## A crystal with the target formation energy among crystals that contain molybdenum

Which of 15 crystals that contain molybdenum has a formation energy of −0.927 eV/atom, within 0.020 eV/atom? To answer this, I calculated the formation energy of one candidate after another with PET-OMAD-S+D3(BJ) in UPET. From earlier calculations, I have the following values of volume per atom for the candidates.

\begin{tabular}{lr}
\hline
candidate & volume per atom (Å³) \\
\hline
Mo4Te3Se2S3 (Pm) & 19.41 \\
Mo2Se3S (P-6m2) & 18.04 \\
MoSeS (P-3m1) & 17.43 \\
MoSeS (Cm) & 17.49 \\
MoTeSe (Pm) & 21.00 \\
Mo4TeSe4S3 (Pm) & 18.23 \\
W3MoSe2S6 (Cm) & 17.03 \\
Mo4Te2Se5S (Pm) & 19.35 \\
MoTeSe (Cm) & 20.81 \\
MoSe2 (P6\_3/mmc) & 18.66 \\
W2Mo2TeS7 (P3m1) & 17.15 \\
W2MoSi6 (C222) & 12.87 \\
W2Mo2SeS7 (Pm) & 16.71 \\
WMoS4 (Pmma) & 16.40 \\
WMo3S8 (Imm2) & 16.34 \\
\hline
\end{tabular}

I picked the next candidate using a trend seen in earlier results for crystals that contain molybdenum, where those with a larger volume per atom mostly also have a higher formation energy.

Starting with MoTeSe (Cm), I obtain −0.457 eV/atom. The value is above the target. Moving to a smaller volume per atom, I calculated WMo3S8, whose volume per atom is 16.34 Å³, and found −1.076 eV/atom. From a linear estimate based on the last two results, the target corresponds to a volume per atom near 17.42 Å³. The closest remaining candidate is MoSeS (P-3m1), with 17.43 Å³. Its result is −0.890 eV/atom. A straight line through the last two results puts the target at a volume per atom of about 17.21 Å³. Of the remaining candidates, W2Mo2TeS7 comes nearest (17.15 Å³), and it gives −0.927 eV/atom. That is within the tolerance of the target, and I stopped the search at this crystal.